Finding the biaxial strain in the (0001) plane that gives HfTiSiC (R3m) a chosen density

Calculations with CHGNet 0.3.0 in the chgnet package determine the biaxial strain in the (0001) plane that brings the density of HfTiSiC (R3m) to 7.432 g/cm³ within 0.020 g/cm³. Calculations can be run at 0, +1.5, +3 and +4.5 % and at no other settings.

At 0 % the value is 7.640 g/cm³. The value so far is too high. Since stretching a crystal usually lowers its density, the next setting is +1.5 %, which gives 7.526 g/cm³. A straight line through the last two runs reaches the target at about +2.7 %. The nearest available setting, +3 %, gives 7.434 g/cm³. Done: +3 %, 7.434 g/cm³, after three runs.

All runs, in the order made:

<table>
<tr><th>strain (%)</th><th>density (g/cm³)</th></tr>
<tr><td>0</td><td>7.640</td></tr>
<tr><td>1.5</td><td>7.526</td></tr>
<tr><td>3</td><td>7.434</td></tr>
</table>